# Adjusting the share of W replaced by Mo until WO3 (P2_1/c) has the required density

The question is which share of W replaced by Mo gives WO3 (P2_1/c) a density of 5.8 g/cm³, to within 0.1 g/cm³. I answered it with PBE+rVV10L+U calculations in VASP. Runs are only available at 0, 50, 75 and 100 %.

First run at 75 %, result 5.1 g/cm³. Too low, but one run can't show which way to move. A second run at 100 %: 4.5 g/cm³. A linear estimate from the last two runs points to about 46 %, so I ran the nearest setting, 50 %: 5.8 g/cm³. 50 % does it, with 5.8 g/cm³ against the target of 5.8 g/cm³. Total: three runs.

The table lists every run from above in the order it was made.

```
share replaced (%)  density (g/cm³)
75                              5.1
100                             4.5
50                              5.8
```